### Finding a target density of states near the Fermi level among films that contain tantalum

In this part I wanted to find out which of 8 films that contain tantalum has a density of states near the Fermi level of 0.940 states/eV per atom, within 0.010 states/eV per atom. I calculated the density of states near the Fermi level for one candidate at a time with r2SCAN in the unnamed code. Earlier calculations give the mean nearest-neighbour distance for every candidate. I list them below.

```
candidate,crystal structure,film,mean nearest-neighbour distance (Å)
Ta8Au(110),I4/mmm,13.6 Å,2.8147
TaMoCN(11-20),P-6m2,9.0 Å,2.0615
TiTaCN(11-20),R3m,7.7 Å,2.0713
Ti2TaBi(110),–,"12 Å, Bi at the surface",2.7993
Ta2BP(11-20),R-3m,5.0 Å,2.2909
Sc2Ta2GaAs(110),F222,6.8 Å,2.7012
Zr2TiTaSi4(100),–,"8 Å, Ta at the surface",2.5026
Ta2WCN2(010),Amm2,8.8 Å,2.1484
```

For films that contain tantalum, earlier results suggest that the density of states near the Fermi level is mostly higher when the mean nearest-neighbour distance is larger. I used this rule to pick candidates.

The search started with Ti2TaBi(110), whose density of states near the Fermi level turned out to be 0.796 states/eV per atom. This was too low, so I chose a crystal with a larger mean nearest-neighbour distance next: Ta8Au(110), whose mean nearest-neighbour distance is 2.8147 Å. It gave 0.945 states/eV per atom. I took this crystal as the answer, having made two runs.